The volume per atom of SrZrPt2Bi2 (R3m) is to be brought to 25.63 Å³, within 0.02 Å³, by choosing the biaxial strain in the (0001) plane. Each run is a PBEsol calculation in Quantum ESPRESSO. We may carry out runs at 0, +0.75, +1.5 and +2.25 % and at no intermediate or additional settings.

At +0.75 % the result is 25.32 Å³. At present the value is too low. It is known that stretching a crystal usually gives it more volume, so the search moves to +2.25 %. This gives 25.64 Å³. This falls within the tolerance, which ends the search. By interpolation, the setting for exactly 25.63 Å³ is about +2.203 %.